**Reaching a wanted minimum direct gap in HfSiO4 (Ima2): a scan of the strain along [100] under uniaxial stress**

For HfSiO4 (Ima2), the strain along [100] under uniaxial stress is varied until the minimum direct gap reaches 6.141 eV within 0.006 eV, with each run calculated by HSE06@PBE in GPAW 26.7.0. Before these calculations, the structures were relaxed with a different method, PBE. At settings other than -1, -0.5, 0, +0.5 and +1 %, no runs could be done.

We start at 0 %, which gives 6.114 eV. Because the value is too low and one run gives no direction, a second calculation is done at -1 %. The result is 6.053 eV. A linear estimate from the last two runs puts the target at about +0.44 %, so the next run is at +0.5 %, the nearest setting available. It gives 6.141 eV. The result lies close enough to 6.141 eV to count as a match, and the search stopped here.